Among 8 crystals that contain cadmium, we want the one that reaches a refractive index at 589 nm with excitons of 2.1, within 0.1. We compute the refractive index at 589 nm with excitons with G0W0+BSE in VASP, one crystal after another. Before these calculations, we relax the crystal structures with a different method, r2SCAN.

For each candidate, the mean atomic mass is already known. Here it is:

```
candidate,mean atomic mass (u)
Ca2CdO3 (P-3m1),40
CdTiO3 (R3c),42
CaCdC2O6 (R-3),27
CaCdO2 (P4/nmm),46
Mg5CdTe6 (P31m),83
Be3CdSe4 (P-43m),57
Cd2BiSbO6 (R3),65
Be5CdTe6 (P31m),77
```

Here the mean atomic mass helps us. For crystals that contain cadmium, earlier results show that a higher mean atomic mass mostly means a higher refractive index at 589 nm with excitons, so we pick candidates accordingly.

We start with Be5CdTe6, and its refractive index at 589 nm with excitons comes out at 3.0.

The result is above the target, so we go for a lower mean atomic mass. With CaCdC2O6, at 27 u, we get 1.8.

A straight line through the last two results puts the target at a mean atomic mass of about 40 u. Of the crystals left, Ca2CdO3 comes nearest, at 40 u, and gives 2.1.

Here we find it: this is the crystal we are after.